The question addressed was which of 10 crystals that contain arsenic attains a band gap of 0.287 eV, within 0.070 eV. The band gap was calculated successively for single candidates, using PBEsol with VASP. All structures had been relaxed previously, using PBE. The table below gives the previously known mean atomic mass of each candidate.

```json
[
  {"candidate": "SbAsO4 (Pnna)", "mean atomic mass (u)": 43.4},
  {"candidate": "CuAs2 (Pnnm)", "mean atomic mass (u)": 71.1},
  {"candidate": "Na4Zn4AsP3 (P-43m)", "mean atomic mass (u)": 43.4},
  {"candidate": "AlGaAsN (R3m)", "mean atomic mass (u)": 46.4},
  {"candidate": "Li2TaAsO6 (R3)", "mean atomic mass (u)": 36.6},
  {"candidate": "K2TiAs2 (Ibam)", "mean atomic mass (u)": 55.2},
  {"candidate": "HfRh3Ir3As4 (Amm2)", "mean atomic mass (u)": 124.0},
  {"candidate": "Ga5Sb2As3 (Cm)", "mean atomic mass (u)": 81.7},
  {"candidate": "TaNb3As2P2 (Cm)", "mean atomic mass (u)": 83.9},
  {"candidate": "Ca4LiGaAs4 (Cm)", "mean atomic mass (u)": 53.7}
]
```

Since, for crystals that contain arsenic, a higher mean atomic mass has mostly been accompanied by a smaller band gap in earlier results, candidates are chosen with this in view.

The search was started with CuAs2. Its band gap was found to be 0.000 eV.

The value falls short of the target. Accordingly, K2TiAs2, whose mean atomic mass is lower at 55.2 u, was calculated next and yielded 0.296 eV.

The target of 0.287 eV is thus met within the tolerance, and the search is concluded after two runs.